Calculations with PBE in GPAW are used, one candidate at a time, to find which of 10 crystals of the Cu3Au type has an elastic constant C44 of 47.01 GPa to within 7.00 GPa.

The table below lists the mean nearest-neighbour distance of each candidate, taken from earlier calculations.

```
candidate  mean nearest-neighbour distance (Å)
TiPt3                                     2.79
PtRu3                                     2.72
TaAg3                                     2.94
NbIr3                                     2.77
InCd3                                     3.22
Cu3Pd                                     2.64
AlCu3                                     2.62
Mg3Sc                                     3.19
MnPt3                                     2.78
InCu3                                     2.73
```

As earlier results for crystals of the Cu3Au type show, those with a larger mean nearest-neighbour distance tend to have a lower elastic constant C44, which serves as a guide in choosing candidates.

First, Cu3Pd is calculated, giving an elastic constant C44 of 67.32 GPa. The result is too high, so the next candidate should have a larger mean nearest-neighbour distance: PtRu3, at 2.72 Å, which gives 225.88 GPa. The result for PtRu3 moved away from the target, against the rule of thumb, so mean nearest-neighbour distance is not all that counts. The search continues. With the value too high, InCd3 follows, having a larger mean nearest-neighbour distance of 3.22 Å. It gives 1.19 GPa. Drawing a straight line through the last two results places the target near a mean nearest-neighbour distance of 3.12 Å. The closest remaining candidate is Mg3Sc, with 3.19 Å, which yields 42.90 GPa. Mg3Sc meets the target with 42.90 GPa, after four runs.